# Which of the crystals that contain tantalum comes closest to the target density of states near the Fermi level

Our aim was to identify, among 9 crystals that contain tantalum, a crystal with a density of states near the Fermi level of 0.21 states/eV per atom to within 0.02 states/eV per atom. Each candidate's density of states near the Fermi level was calculated in turn with PBEsol in FLEUR MaX-R8.1.

For each candidate we already had the mean atomic mass, as shown in the following table.

```
candidate     structure  mean atomic mass (u)
TaPd3        Cu3Au type                   125
TaNb2PdSi4           Pm                    73
TaAlCoIr           P4mm                   115
Ta4CN3            P-3m1                    97
TaW7               P2/m                   183
Ti2Ta2NiIr5        P4mm                   148
Ti2TaNbN4          Pmm2                    53
TaGe           P6_3/mmc                   127
TaWSi4           P4/mmm                    80
```

Since earlier work on crystals that contain tantalum found that a higher mean atomic mass usually accompanies a higher density of states near the Fermi level, the candidates were chosen with this in mind.

A first calculation, for TaAlCoIr, yielded a density of states near the Fermi level of 0.60 states/eV per atom.

Since the value lay above the target, the next candidate was TaWSi4, which has a lower mean atomic mass of 80 u, and its calculation returned 0.21 states/eV per atom.

With this result the sought crystal had been found, and no further candidates were examined.